Among 8 films that contain aluminium, one with a surface energy of 1.370 J/m², within 0.030 J/m², is sought. Each candidate gets its own CHGNet 0.3.0+D3(BJ) calculation in the chgnet package.

Mean nearest-neighbour distance of each candidate, from earlier calculations:

| candidate | crystal structure | film | mean nearest-neighbour distance (Å) |
|---|---|---|---|
| AlGa4InN6(010) | Cm | 4.9 Å | 1.896 |
| Al4GaAs5(100) | Imm2 | 6.0 Å | 2.426 |
| Al2GaAsP2(11-20) | P3m1 | 7.9 Å | 2.345 |
| AlSb(110) | zinc blende | 13.1 Å | 2.631 |
| AlP(10-10) | wurtzite | 6.7 Å | 2.336 |
| Ga3AlAs4(11-20) | P3m1 | 8.1 Å | 2.430 |
| Al2Ga2SbAsP2(010) | Cm | 8.0 Å | 2.379 |
| TaAlO4(001) | P2/c | 7.3 Å | 1.868 |

In films that contain aluminium, mean nearest-neighbour distance is a useful guide, since earlier results mostly pair a larger mean nearest-neighbour distance with a lower surface energy. Starting with Ga3AlAs4(11-20): 0.513 J/m². Since the value is too low, TaAlO4(001) is tried next for its smaller mean nearest-neighbour distance of 1.868 Å. It gives 1.499 J/m². A straight line through the last two results puts the target at a mean nearest-neighbour distance of about 1.942 Å. Of those left, AlGa4InN6(010) comes nearest (1.896 Å) and gives 1.376 J/m². That matches the target of 1.370 J/m² within the tolerance. Search done after three runs.